# Matching a set band gap within crystals of space group C222

Which of the 11 crystals of space group C222 reaches a band gap of 6.504 eV, within 0.200 eV, follows from calculations with r2SCAN in VASP, run for one candidate at a time. The geometries rest on a prior relaxation with PBE, a different method from the one used for the values.

For every candidate, the mean atomic mass is already known and appears in the table.

```
candidate   mean atomic mass (u)
Si2CO6                     18.24
AuHgPb8                   205.52
AuHgGe8                    97.86
GeC2O6                     21.41
Ga3InGe2S8                 51.84
Hf2GeO6                    58.40
HfTi3O8                    37.51
In3SbP2                    88.03
AuHgSn8                   134.72
TiSi2O6                    22.23
HfNb2O6                    51.14
```

For crystals of space group C222, earlier results link a higher mean atomic mass to a smaller band gap in most cases. The choice of the next candidate follows this trend.

1. A calculation for AuHgPb8, the first candidate, gives a band gap of 0.000 eV.
2. Too low. A candidate with a lower mean atomic mass follows, namely Hf2GeO6 at 58.40 u, and yields 4.777 eV.
3. The value is too low, so Si2CO6, with a lower mean atomic mass of 18.24 u, comes next and gives 6.508 eV.

This matches the target of 6.504 eV, and the search ends after three runs.